**Search over pressure for a set maximum atomic spin moment of MnNi (CsCl type)**

The question is which pressure brings the maximum atomic spin moment of MnNi (CsCl type) to 3.38 μB, within 0.01 μB. Calculations with PBE in GPAW 26.7.0 answer it. The available settings are 0, 5, 10 and 15 GPa. No others can be run.

Starting at 0 GPa yields 3.43 μB.
The first setting lay at the edge of the range. The resulting value was too high. The search could only continue in one direction. It continued with 5 GPa. The value there is 3.38 μB.
The value falls inside the tolerance. The search took two runs in all.